Sought: the pressure at which WSi2 (I4/mmm) has a lattice parameter c of 7.8191 Å, within 0.0060 Å. Calculations with PET-OMAD-S in UPET 0.3.1. The available settings are limited to 0, 5, 10 and 15 GPa.

The first run, at 5 GPa, gives 7.7693 Å. The value so far is too low. Since pressure usually shortens the lattice parameters, the next setting is 0 GPa, which gives 7.8172 Å. That matches 7.8191 Å within tolerance, and the search stops here, after two runs.